Calculations with PBE in GPAW are used to find the pressure at which the density of ZrC (NiAs type) is 6.744 g/cm³, within 0.020 g/cm³. The available runs are restricted to 0, 5, 10 and 15 GPa, and no intermediate settings can be computed.

The first run, at 0 GPa, gives 6.611 g/cm³. The current value is too low. It is known that pressure raises the density. The search therefore moves to 5 GPa, which yields 6.756 g/cm³. The result is within the tolerance, so the search is complete after two runs. The setting at which the value would be exactly 6.744 g/cm³ is estimated by interpolation as about 4.59 GPa.